There are 17 crystals of two elements to choose from. We want one with a volume per atom of 17.97 Å³, give or take 0.30 Å³. We calculate one candidate at a time with EAM in LAMMPS.

The following table lists the mean atomic mass of the candidates, which is already known.

| candidate | structure | mean atomic mass (u) |
|---|---|---|
| TaAu3 | Fm-3m | 193 |
| Fe3Ni5 | Pm | 58 |
| Ta5Mo3 | P4/mmm | 149 |
| TaW3 | Cmmm | 183 |
| Al4Ni15 | P4/mmm | 52 |
| Fe2Ni3 | P-3m1 | 58 |
| CoW5 | Cmmm | 163 |
| WMo2 | P4/mmm | 125 |
| NiMo2 | I4/mcm | 84 |
| AlFe3 | Fm-3m | 49 |
| TaW | P4/nmm | 182 |
| TiTa2 | P-3m1 | 137 |
| FePd3 | R-3m | 94 |
| AlAg7 | Fm-3m | 98 |
| ZrNi2 | cubic Laves | 70 |
| CoNi2 | P-3m1 | 59 |
| Fe7Ni | Cmmm | 56 |

I used a trend from earlier results for crystals of two elements. In these, a higher mean atomic mass mostly comes with a larger volume per atom. First we calculate FePd3. It gives 14.03 Å³. This is too low. So we pick a crystal with a higher mean atomic mass: TaW, with 182 u. It gives 16.77 Å³. The value is too low, so the next crystal needs a higher mean atomic mass. We try TaAu3 (193 u) and get 18.00 Å³. The target is met by TaAu3, at 18.00 Å³. In total we made three runs.